### A crystal with the wanted surface energy among films with (001) faces

Question: which of 12 films with (001) faces has a surface energy of 1.09 J/m², within 0.07 J/m²? The surface energy is calculated for one candidate at a time, with PET-OMat-S in UPET.

Listed here: mean nearest-neighbour distance for every candidate, taken from earlier calculations.

```
candidate       crystal structure    film  mean nearest-neighbour distance (Å)
Li3Mg2(001)                  C2/m   8.9 Å                               2.8693
Sr(001)                       bcc   7.0 Å                               4.1281
FeNi2(001)                 I4/mmm  15.9 Å                               2.4806
TiNiSi(001)                  Pnma  10.5 Å                               2.3885
CaBi2(001)                   Cmcm  11.3 Å                               3.2477
ZrGeO4(001)                I4_1/a   7.9 Å                               1.8508
Cu(001)                       fcc   5.3 Å                               2.5322
In2Ni3Sb2(001)               C2/m   9.9 Å                               2.5438
Co5Ru(001)                   P2/m   6.2 Å                               2.4996
TiN(001)                rock salt  10.6 Å                               2.0808
CuAgSn(001)                I4/mmm  18.9 Å                               2.7423
ZrSi2(001)                   Cmcm   9.2 Å                               2.5497
```

For films with (001) faces, earlier results link a larger mean nearest-neighbour distance with a lower surface energy in most cases. Candidates are picked with this in mind.

For Li3Mg2(001), taken first, the surface energy is 0.65 J/m².

The result lies below the target. The next candidate therefore has a smaller mean nearest-neighbour distance: In2Ni3Sb2(001), at 2.5438 Å, which gives 0.59 J/m².

Contrary to the guide, In2Ni3Sb2(001) gives a result further from the target. The search goes on with the mean nearest-neighbour distance as a rough pointer only. To bring the value up, TiN(001) is chosen (mean nearest-neighbour distance 2.0808 Å, smaller). Result: 1.13 J/m².

This crystal fits the target, and the search ends after three runs.